### Screening crystals that contain platinum by Young's modulus

This search looks for a crystal among 13 crystals that contain platinum whose Young's modulus comes to 97.84 GPa, to within 2.00 GPa. Each is calculated in turn with PBE+D3(BJ) in the unnamed code. Formation energy of the candidates, from earlier calculations:

```
candidate  structure  formation energy (eV/atom)
ZrPtSe4         P2/m                       −0.76
PtTe2      CdI2 type                       −0.39
PtSnSe2S2         Pm                       −0.45
Pt2SnS6        P-3m1                       −0.49
Zr3PtSe8       P-3m1                       −1.02
HfPt2Se6        C2/m                       −0.64
ZrPtS4          P2/c                       −0.98
ZrPt3Se8       P-3m1                       −0.53
PtTeSe          P3m1                       −0.38
PtSnSe2S2       P2/m                       −0.46
PtW3Se6S2       P3m1                       −0.46
PtSnS4          P3m1                       −0.49
ZrPtSe2S2       P2/m                       −0.88
```

Earlier results for crystals that contain platinum show that a higher formation energy mostly comes with a higher Young's modulus. This guides the choice of candidate. Starting point ZrPtSe2S2, result 56.26 GPa. The result is below target, so PtTeSe, with a higher formation energy of −0.38 eV/atom, is next. It gives 105.67 GPa. The result is above target, so PtSnS4, with a lower formation energy of −0.49 eV/atom, is next. It gives 66.44 GPa. Straight-line estimate for formation energy: −0.40 eV/atom. Of the remaining crystals, PtTe2 (−0.39 eV/atom) comes closest. Result 104.34 GPa. A straight line through the last two results puts the target at a formation energy of about −0.41 eV/atom. Closest remaining: PtSnSe2S2 (Pm) (−0.45 eV/atom), giving 70.83 GPa. Search closed without a match. From the results so far and the selection rule, the wanted crystal should have a formation energy between −0.45 eV/atom and −0.39 eV/atom, but none of the untried candidates falls in that range. Closest result: 104.34 GPa for PtTe2.